Calculations with PBE in GPAW are used to search 11 crystals of space group P4/mmm for one whose formation energy comes to -1.744 eV/atom, allowing a deviation of 0.090 eV/atom, with one candidate calculated at a time. Earlier calculations have already provided the mean nearest-neighbour distance for every candidate, and these values are collected below.

```
candidate	mean nearest-neighbour distance (Å)
NaCuF2	2.2769
Al3Ga2Ni5	2.5135
LaLuSn6	3.3090
TiRu2Mo	2.6472
Ba2Ti3PbO9	2.1631
TiPbSO2	2.2507
LaVSO2	2.2306
CoRu	2.5794
TiTa2Al	2.8246
Ba2ScBiO6	2.2654
Ca2CuBiO4	2.2603
```

Previous results for crystals of space group P4/mmm suggest a common trend: where the mean nearest-neighbour distance is larger, the formation energy is mostly higher as well, and the search draws on this.

For the first candidate, TiTa2Al, the result is -0.058 eV/atom. Since this is too high, a crystal with a smaller mean nearest-neighbour distance is taken next: TiPbSO2, with a mean nearest-neighbour distance of 2.2507 Å, which gives -1.707 eV/atom. It follows that this is the crystal being looked for, found after two runs.